Which of the crystals of space group Cc comes closest to the wanted mean nearest-neighbour distance

Candidates from a set of 10 crystals of space group Cc are calculated in turn, with PET-OMAD-S in UPET, until one has a mean nearest-neighbour distance within 0.0200 Å of 2.5136 Å. The mean atomic mass of each candidate is already known and is listed below.

| candidate | mean atomic mass (u) |
|---|---|
| AlIn3As4 | 83.9 |
| Si2Ge3Sn | 65.5 |
| AlGa2As3 | 65.2 |
| ZnCd3HgSe5 | 99.8 |
| GaAgTeSe | 96.0 |
| ZnBeCdTe3 | 94.9 |
| SiC | 20.0 |
| Ga2BP3 | 40.5 |
| ZnSnSbP | 84.2 |
| Zr2N2O | 45.3 |

The choice is guided by earlier results for crystals of space group Cc. In these, a higher mean atomic mass mostly accompanies a larger mean nearest-neighbour distance.

1. The search starts with ZnCd3HgSe5, which gives 2.5392 Å.
2. A value above the target calls for a lower mean atomic mass. The choice is GaAgTeSe, whose mean atomic mass is 96.0 u, and its result is 2.5240 Å.

The search is complete. This crystal is the one that was looked for.